At which strain along [001] under uniaxial stress does the volume per atom of GaCuS2 (P4/mmm) reach 14.85 Å³, give or take 0.01 Å³? Calculations with LDA in VASP can answer that. The possible settings are -2.4, -1.6, -0.8 and 0 %. Runs at other values are not an option.

At 0 %, the first calculation comes out at 14.91 Å³. Physics gives a clear hint here, since stretching a crystal usually gives it more volume. As the value so far is too high, the next step is −1.6 %, which yields 14.79 Å³.

The linear estimate from the last two runs is about −0.80 %. The nearest setting to that is −0.8 %, and the run there gives 14.85 Å³. With this result inside the tolerance, the search is complete after three runs.